Among 9 crystals that contain antimony, a crystal with a minimum direct gap within 0.080 eV of 2.806 eV is sought. Each candidate is calculated in turn with HSE06, using the unnamed plane-wave code. The mean atomic mass of each candidate is already known and is listed below.

```
candidate     structure  mean atomic mass (u)
AlGaIn2Sb4          R3m                101.67
AgSbS              Pnma                 87.23
Al2Ga4Sb3P3        P3m1                 65.92
LaZnAuSb2          P3m1                128.96
Al2Ga3SbP4          R3m                 50.88
Ba2AgSbO6          I4/m                 60.03
Al5Sb3P2            R3m                 56.21
Al5Ga3Sb4As4         Cm                 70.68
Mg2SbN3          Cmc2_1                 35.40
```

Since earlier results for crystals that contain antimony mostly pair a higher mean atomic mass with a smaller minimum direct gap, the candidates are chosen accordingly.

Starting with Al5Sb3P2, the result is 1.038 eV. This is too low, so a crystal with a lower mean atomic mass is next: Mg2SbN3, with a mean atomic mass of 35.40 u. It gives 2.764 eV. This crystal meets the target of 2.806 eV within the tolerance, and the search stops.